At what strain along [11-20] under uniaxial stress is the volume per atom of Ga3Sb2P (P3m1) equal to 25.893 Å³, within 0.020 Å³? We answer with PBEsol runs in VASP. The search is restricted to 0, +1, +2 and +3 %, since no other settings can be run.

At 0 %, the first run gives 25.645 Å³. So far the result is too low, and stretching a crystal usually gives it more volume. This points to +1 %, which gives 25.772 Å³.

Drawing a straight line through the last two points puts the target near +2.0 %. We run the nearest setting, +2 %, and get 25.899 Å³. This matches 25.893 Å³ within the tolerance, which ends the search.